# Finding the biaxial strain in the (0001) plane that gives SiGe8C7 (P3m1) a chosen density

The target is a density of 5.311 g/cm³ for SiGe8C7 (P3m1), within 0.010 g/cm³, and the variable to adjust is the biaxial strain in the (0001) plane. Each run was a calculation with rev-vdW-DF2 in VASP. Because the available runs cover just -0.8, 0, +0.8 and +1.6 %, the question can only be answered to the resolution of these settings.

I started at +1.6 %, which gives 5.069 g/cm³. It is known that stretching a crystal usually lowers its density. As the result up to this point was too low, this pointed towards 0 %, which gave 5.224 g/cm³. A linear estimate based on the last two runs gives about −0.90 %. The nearest available setting is −0.8 %, and there the result is 5.306 g/cm³. This lies close enough to the target of 5.311 g/cm³, and the search was therefore stopped after three runs.